At which biaxial strain in the (001) plane does TiN (rock salt) have a volume per atom of 9.772 Å³, to within 0.050 Å³? Calculations with optB86b-vdW in VASP are used to answer this. For now, the runs are limited to the settings -3, -1.5, 0, +1.5 and +3 %.

The first run, at 0 %, gives 9.454 Å³.

At present the value is too low. Physics tells us that stretching a crystal usually gives it more volume, so +1.5 % comes next. Its result is 9.686 Å³.

Since the value moved the right way but fell short, +3 % is tried next, with a result of 9.916 Å³.

At this point the search stops with no setting inside the tolerance. For the neighbours +1.5 % and +3 % the results enclose 9.772 Å³, and the nearer one is +1.5 %, with 9.686 Å³. Drawing a straight line between the two results gives about +2.1 % for the target.

Below, the runs described in this report are given in the order in which they were performed.

```
strain (%)	volume per atom (Å³)
0	9.454
1.5	9.686
3	9.916
```